This section searches 13 crystals that contain zinc for a band gap of 2.76 eV within 0.10 eV, calculating one candidate at a time with r2SCAN+rVV10 in the unnamed plane-wave code.

The mean nearest-neighbour distance of each candidate is known from earlier calculations and is listed in the following table.

| candidate | mean nearest-neighbour distance (Å) |
|---|---|
| ZnAlInO4 (Imma) | 1.9657 |
| ZnSeO4 (I4_1/a) | 1.7112 |
| ZnPb2F6 (I4/mmm) | 2.2021 |
| Zn5TeSe3S (Imm2) | 2.4380 |
| ZnGeSn2O4 (Pm) | 2.0265 |
| Zn2Cd2SeS3 (P3m1) | 2.4068 |
| Zn5PbTe3Se3 (P3m1) | 2.5613 |
| Mg4Zn3O7 (C2/m) | 2.0935 |
| ZnIn2S4 (P6_3mc) | 2.4380 |
| ZrTiZn2O6 (R3) | 1.9531 |
| MgZn2Te3 (P3m1) | 2.6570 |
| Zn4TeSe2S (P3m1) | 2.4254 |
| ZnSe (rock salt) | 2.6451 |

Among crystals that contain zinc, a larger mean nearest-neighbour distance has mostly gone with a smaller band gap in earlier results, and the choice is made accordingly. The first calculation, for ZnGeSn2O4, yields a band gap of 0.49 eV. The value lies below the target. Choosing a smaller mean nearest-neighbour distance, the next candidate is ZnSeO4 at 1.7112 Å, giving 2.91 eV. The value lies above the target. Choosing a larger mean nearest-neighbour distance, the next candidate is ZrTiZn2O6 at 1.9531 Å, giving 3.54 eV. The result for ZrTiZn2O6 moved away from the target, contrary to the rule of thumb, so the mean nearest-neighbour distance alone does not determine the outcome. The search continues. Being above the target, the result points to a crystal with a larger mean nearest-neighbour distance. For ZnAlInO4, with 1.9657 Å, the calculation gives 2.79 eV. The crystal thus meets the target of 2.76 eV, and no further candidate is examined.